Here we search for the share of Hf replaced by Zr that brings the volume per atom of BaSrHf2O6 (Cmcm) to 14.44 Å³, to within 0.02 Å³. Each trial is a calculation with MACE-MPA-0+D3(BJ) in MACE 0.3.16. Only 0, 25, 50, 75 and 100 % are available as settings for the runs, and any answer must be chosen from among them.

Our first calculation, at 0 %, yields 14.20 Å³. Since the first run sat at the edge of the available settings and its value was too low, all remaining candidates lie on one side. Of these, 25 % comes next, and it gives 14.31 Å³. From a linear estimate based on the latest two runs, the target should be reached at about 55 %. We choose 50 % as the nearest setting and obtain 14.43 Å³. The result lies within the tolerance, which means the search is finished. Reaching 14.44 Å³ took three runs.